The task is to find the strain along [001] under uniaxial stress that gives AlP (zinc blende) a transverse strain of 0.38 %. The result may differ from the target by 0.07 %. Each run uses GFN1-xTB in tblite. We can run calculations at the following settings only: -2, -1, +1 and +2 %.

At -2 %, the first run gives 0.69 %. The last value was too high. It is known that a crystal that is stretched in one direction usually shrinks across it. We therefore try -1 %. With this setting the result is 0.34 %. This is within the tolerance of the target. The search stops here. If we interpolate between the runs, exactly 0.38 % corresponds to about -1.11 %.